This search targets a minimum direct gap of 2.4 eV, within 0.2 eV, among 9 crystals that contain magnesium. Each candidate is calculated separately with PBE in the unnamed plane-wave code.

Below, each candidate is given with its shortest interatomic distance from prior calculations.

| candidate | structure | shortest distance (Å) |
|---|---|---|
| MgAl2O4 | spinel | 1.94 |
| Mg2Si | Fm-3m | 2.76 |
| MgS | rock salt | 2.62 |
| MgO | rock salt | 2.13 |
| KMgF3 | cubic perovskite | 2.03 |
| Mg2Ge | antifluorite | 2.78 |
| Mg3Sb2 | P-3m1 | 2.85 |
| MgSe | rock salt | 2.75 |
| MgTe | zinc blende | 2.82 |

The choice of the next candidate follows a trend seen in earlier results for crystals that contain magnesium: a larger shortest interatomic distance mostly accompanies a smaller minimum direct gap. First, MgAl2O4 is calculated, yielding 5.1 eV. This is too high, so a crystal with a larger shortest interatomic distance follows: MgS, with 2.62 Å. It gives 3.6 eV. Since the value lies above the target, we choose Mg3Sb2, a crystal with a larger shortest interatomic distance (2.85 Å). It returns 1.0 eV. A straight line through the last two results puts the target at a shortest interatomic distance of about 2.73 Å. Of the remaining candidates, MgSe comes nearest (2.75 Å) and gives 2.4 eV. After four runs, this crystal is identified as the one sought.